**Setting the band gap of SiO2 (rutile) by way of the biaxial strain in the (001) plane**

We look for the biaxial strain in the (001) plane that brings the band gap of SiO2 (rutile) to 7.364 eV (tolerance 0.010 eV), calculating with HSE06+D3(BJ) in the unnamed plane-wave code. Before the calculations, each structure was relaxed with PBE. Calculations can be done at -1.5, -1, -0.5 and 0 % and at no other setting.

Run one is at 0 % and yields 7.099 eV. Too low on the first run, at the edge of the range. Only one direction is left to search. With -0.5 %, the result is 7.183 eV. A linear estimate from the last two points puts the target near -1.58 %. We run the closest available setting, -1.5 %, and get 7.361 eV. With 7.361 eV at -1.5 %, the target is met after three runs.